For Ce2Al2SiGe (Imm2), the strain along [001] under uniaxial stress was sought at which the transverse strain equalled 0.28 % to within 0.06 %. The runs used MACE-MPA-0 in MACE. Calculations could be carried out only at -2, -1, +1 and +2 %.

A first calculation was made at -2 %. The result was 0.62 %. Because a crystal that is stretched in one direction usually shrinks across it, a result that was too high indicated which side to search next. The workflow ran -1 % and obtained 0.30 %. The tolerance was met at this point, and the search ended.